The goal is a minimum direct gap of 1.14 eV for CdTe (zinc blende), with a tolerance of 0.01 eV. We vary the strain along [111] under uniaxial stress and calculate each case with HSE06@PBE in GPAW. The atomic positions and cell shapes had already been relaxed with PBE. The present calculations start from those structures. Only a fixed set of settings can be run: -4.5, -3, -1.5 and 0 %.

Our first run is at 0 %. It yields 1.26 eV. The first setting tried was the outermost one available. The value it produced was too high. Only one direction is left open. The next run uses −3 % and returns 1.16 eV. The direction was right and the step too short. A run further on, at −4.5 %, gives 1.10 eV. The settings −4.5 % and −3 % are neighbours, and the target of 1.14 eV lies between their results. Neither result is within the tolerance, though. The closest is −3 %, with 1.16 eV. A straight line between the two results reaches the target at about −3.5 %.